Search over 11 crystals of three elements for a mean nearest-neighbour distance of 2.459 Å, to within 0.030 Å. Calculations: r2SCAN in the unnamed code, one crystal at a time.

Candidates with their known mean atomic mass:

```
candidate,structure,mean atomic mass (u)
NbV2C3,P-3m1,38
Ta2Al5Pt,P4/mmm,86
HfWSi,P3m1,130
AlCu2Ag,P-6m2,65
TiSiO4,I-4m2,23
GaBO3,R-3c,26
AlAuS2,P3m1,72
Zn3As2P4,P-43m,52
Zn2CdS3,P6_3mc,57
SrIrGe3,I4mm,100
Ni2SiGe,Pmm2,55
```

In earlier results for crystals of three elements, a larger mean nearest-neighbour distance was mostly found together with a higher mean atomic mass. This steers the choice.

Started with Ta2Al5Pt. Its mean nearest-neighbour distance comes out at 2.730 Å. Too high, so next a crystal with a lower mean atomic mass: AlCu2Ag (mean atomic mass 65 u), which gives 2.453 Å. This crystal meets the target of 2.459 Å. Search ended after two runs.